**Choice of pressure for a required change in volume per atom in Sc2TaNbN4 (P3m1)**

For Sc2TaNbN4 (P3m1), which pressure gives a change in volume per atom of -3.846 % within 0.100 %? Calculations with PET-MAD-S 1.6 in UPET answer this. Results can be obtained only for 2.5, 5, 7.5 and 10 GPa.

Run 1 at 5 GPa gives -1.983 %. Too high. The direction is not yet known. A probe at 7.5 GPa gives -2.908 %.

A straight line through the last two runs reaches the target at about 10.0 GPa. The nearest available setting is 10 GPa. It gives -3.790 %. The target was -3.846 %. This result is within the tolerance, so the search stops.